Among 8 crystals of space group P2_1/c that contain oxygen, one is sought whose density equals 7.0 g/cm³, to within 0.3 g/cm³. Candidates are calculated one after another with PET-MAD-S 1.6, using UPET 0.3.1. Each candidate's mean atomic mass has been determined previously and is shown below.

| candidate | mean atomic mass (u) |
|---|---|
| La2Se2O | 90.35 |
| HfO2 | 70.16 |
| ZrO2 | 41.07 |
| TiWO4 | 49.28 |
| LiBO2 | 12.44 |
| K2CO3 | 23.03 |
| TiO2 | 26.62 |
| HfWO4 | 71.05 |

The choice of candidates rests on earlier findings for crystals of space group P2_1/c that contain oxygen, according to which their mean atomic masses and densities mostly increase together. Starting with TiO2, the calculated density amounts to 4.5 g/cm³. Since the value falls short of the target, the search turns to a crystal with a higher mean atomic mass, namely TiWO4 (49.28 u). The result is 7.5 g/cm³. The last two results, taken along a straight line, suggest a mean atomic mass near 45.50 u. Among those not yet calculated, ZrO2 comes closest at 41.07 u. Its result is 5.8 g/cm³. Taken together with the guiding rule, the results place the mean atomic mass of the desired crystal between 41.07 u and 49.28 u, in keeping with the target of 7.0 g/cm³. No candidate yet to be examined has a mean atomic mass in this range, and the search therefore concluded without a result. Of the crystals computed, TiWO4 came closest, with 7.5 g/cm³.